A crystal with an elastic constant C12 of 46.85 GPa within 6.00 GPa is sought among 16 crystals that contain silver. The calculations, performed one candidate at a time, employ PBEsol in the unnamed code.

Earlier calculations provide the formation energy for every candidate, as summarised in the following table.

```
candidate           formation energy (eV/atom)
SrCd2Ag (P4/mmm)                        -0.163
Al4Ni3Ag (P4/mmm)                       -0.496
LiAgB2Se4 (I-4)                         -0.318
AgIr2W (P4/mmm)                          0.002
InAg2Au (P-3m1)                          0.014
Ag2AuSn (P3m1)                           0.052
TiCo6AgC2 (P4/mmm)                      -0.089
AgRhIr2 (P3m1)                           0.148
HfAgSn (P-62m)                          -0.157
AgSbS2 (R3m)                            -0.150
NiAgSn2 (P-3m1)                         -0.159
BaAgAs (P6_3/mmc)                       -0.810
NiAgRh2 (I4/mmm)                         0.292
Cu3AgGe4P4S4 (R3m)                      -0.210
Li2AgHF2 (P-3m1)                        -1.403
Ag3Au (Fm-3m)                           -0.005
```

The choice of the next candidate is informed by earlier results for crystals that contain silver, in which the elastic constant C12 tends to be higher where the formation energy is higher.

The search starts with Cu3AgGe4P4S4, which gives 66.12 GPa. The value lies above the target. The next candidate, LiAgB2Se4, has a lower formation energy of -0.318 eV/atom and gives 50.12 GPa. With this result, the desired crystal has been found after two runs in total.